At which thickness of a film with (110) faces does the electron affinity of BaTe (rock salt) come to 2.18 eV, within 0.03 eV? PBEsol calculations in PySCF 2.15.1 were used to find out. Only the settings 4.9, 9.8, 14.8 and 19.7 Å were available for runs.

Run one was done at 4.9 Å and gave 1.68 eV. The initial setting was at one end of the range, and the result was too low. All remaining candidates lay on one side of it. The next run used 9.8 Å and gave 2.06 eV. The step had not gone far enough. Going on to 14.8 Å gave 2.19 eV. The result met the target of 2.18 eV within the tolerance, so no further runs were made.

The runs described above are listed below in the order in which they were carried out.

| thickness (Å) | electron affinity (eV) |
|---|---|
| 4.9 | 1.68 |
| 9.8 | 2.06 |
| 14.8 | 2.19 |